## Finding the pressure that gives InCuSe2 (I-42d) a chosen density

We look for the pressure that brings the density of InCuSe2 (I-42d) to 6.039 g/cm³, with a tolerance of 0.020 g/cm³, using PBEsol calculations in VASP. The runs are restricted to 0, 1, 2, 3 and 4 GPa, and no other settings can be used.

The first run, at 0 GPa, gives 5.786 g/cm³. Our value is too low. It is known that pressure raises the density, so the search continues with 2 GPa. This gives 5.959 g/cm³. A straight line through the last two runs reaches the target at about 2.9 GPa. The nearest available setting is 3 GPa, which gives 6.040 g/cm³. This result is close enough to the target, so no further runs are needed.